Here is the question. Which of these 15 crystals of space group P2_1/c has a band gap of 0.869 eV, within 0.200 eV? We calculate the band gap one candidate at a time, with WC in GPAW. Before these calculations, the crystal structures had been relaxed. The method for that was r2SCAN. Each candidate comes with a known mean atomic mass. The table shows these values.

```
candidate	mean atomic mass (u)
CaMg2WO6	37
Ca3WO6	40
SiGeO4	27
NaHSeO4	24
FeAsSe	70
IrP2	85
TaNO	70
MnHO2	22
NaTeHO4	31
IrBi2	203
SiPb2Se4	108
NaBO2	16
IrAs2	114
Pt5Se4	143
CuBO2	27
```

We can lean on earlier results for crystals of space group P2_1/c. In those, the band gap is mostly smaller where the mean atomic mass is higher. So we pick candidates with that in mind.

1. Take Pt5Se4 first. It gives 0.000 eV.
2. Below target. We go to SiPb2Se4, with its lower mean atomic mass of 108 u, and get 1.708 eV.
3. Fit a line through the two latest results. It suggests a mean atomic mass of roughly 125 u. Among the rest, IrAs2 is closest with 114 u. That gives 0.792 eV.

This is close enough to 0.869 eV. So this crystal is the one we wanted.